At what biaxial strain in the (001) plane does MgSn5O6 (P4mm) reach a minimum direct gap of 1.68 eV, within 0.01 eV? To find out, I run calculations with rSCAN in VASP 6.6.1. All structures had first been relaxed using rev-vdW-DF2. Runs are possible only at the following settings: -1.5, 0, +1.5 and +3 %.

At 0 % the result is 1.72 eV. Too high so far. Since a single run gives no direction, a second one follows at +1.5 %, with 1.75 eV. The straight line through the two latest points crosses the target at roughly −2.0 %. At −1.5 %, the nearest setting, the value is 1.68 eV. The result is within the tolerance, so no further runs are needed. The search took three runs in total.